## Mean nearest-neighbour distance of ZrCo2Si2 (I4/mmm) versus strain along [110] under uniaxial stress: search for a target value

The mean nearest-neighbour distance of ZrCo2Si2 (I4/mmm) should reach 2.314 Å, within 0.001 Å. The strain along [110] under uniaxial stress needed for this is found by LDA calculations in CP2K 2026.2. The available settings are limited to -2.25, -1.5, -0.75 and 0 %.

The first run, at -0.75 %, gives 2.325 Å. The current value is too high, and stretching a crystal usually moves its atoms apart. The search therefore moves to -1.5 %, which yields 2.319 Å.

A straight line through the two latest results meets the target near -2.12 %, so -2.25 % is run next. It gives 2.314 Å. This satisfies the target within tolerance, and the search ends.